We looked for the biaxial strain in the (001) plane that brings the density of HfCo2 (cubic Laves) to 12.22 g/cm³, with a tolerance of 0.01 g/cm³, using MACE-MPA-0 in MACE. The runs were limited to -1.5, -1, -0.5 and 0 %, so no other settings were available to us.

The run at 0 % comes out at 12.08 g/cm³. Our current value is too low. From physics we expect that stretching a crystal usually lowers its density. Following that, we chose -1 %, and it gave 12.18 g/cm³. The linear estimate from the last two runs is about -1.40 %. We used -1.5 %, the nearest available setting, which gives 12.23 g/cm³. This is close enough to 12.22 g/cm³, and we are done after three runs.